**Screening films with (11-20) faces that contain antimony by ionisation energy**

Among 8 films with (11-20) faces that contain antimony, we look for one with an ionisation energy of 4.68 eV, to within 0.02 eV. Each candidate is calculated in turn with PBE, using the unnamed plane-wave code. The following table lists the mean nearest-neighbour distance for each candidate, taken from earlier calculations.

| candidate | crystal structure | film | mean nearest-neighbour distance (Å) |
|---|---|---|---|
| ZnSiSb2(11-20) | R3m | 8.6 Å | 2.5786 |
| Al2Ga2InSb5(11-20) | R3m | 8.9 Å | 2.6987 |
| BaSb2O6(11-20) | P-31m | 10.8 Å | 2.0528 |
| Al2Ga2SbAs3(11-20) | R3m | 8.3 Å | 2.4906 |
| Ga2SbP(11-20) | R3m | 8.3 Å | 2.4478 |
| Ga3SbAs2(11-20) | P3m1 | 6.3 Å | 2.5133 |
| GaInSb2(11-20) | R3m | 6.8 Å | 2.7335 |
| In2BSb2P(11-20) | P3m1 | 4.2 Å | 2.3781 |

Earlier results for films with (11-20) faces that contain antimony show that those with a larger mean nearest-neighbour distance mostly have a lower ionisation energy, and this guides the choice.

1. We start with GaInSb2(11-20), which gives 4.61 eV.
2. The result falls short of the target. Next comes Al2Ga2InSb5(11-20), with a smaller mean nearest-neighbour distance of 2.6987 Å, and it gives 4.68 eV.

The search is complete after two runs, since this crystal meets the requirement.